**Search among crystals of space group P-43m for a target effective electron mass**

The question was which of 9 crystals of space group P-43m came to an effective electron mass of 3.45 mₑ, within 0.01 mₑ. Candidates were calculated one after the other with GLLB-SC in GPAW 26.7.0. Structures used here came from an earlier relaxation with r2SCAN.

Earlier calculations had given the band gap for every candidate. These values are listed below.

| candidate | band gap (eV) |
|---|---|
| Sc3AlN4 | 4.6 |
| Mg3ZnSe4 | 4.0 |
| Zr3SiO8 | 7.0 |
| Cu4ICl3 | 2.3 |
| Zn4TeSe3 | 1.9 |
| Cu4I3Cl | 2.4 |
| Mg4TeSe3 | 4.3 |
| GaB3N4 | 5.9 |
| Be4TeSe3 | 3.4 |

Among crystals of space group P-43m, a larger band gap had mostly gone with a larger effective electron mass in earlier results. The search was steered by this. First candidate: Be4TeSe3. Its effective electron mass came out as 0.33 mₑ. To bring the value up toward the target, a larger band gap was tried: Zr3SiO8, at 7.0 eV, which gave 3.45 mₑ. Its result lay within the tolerance, so this was the crystal looked for. The search ended after two runs.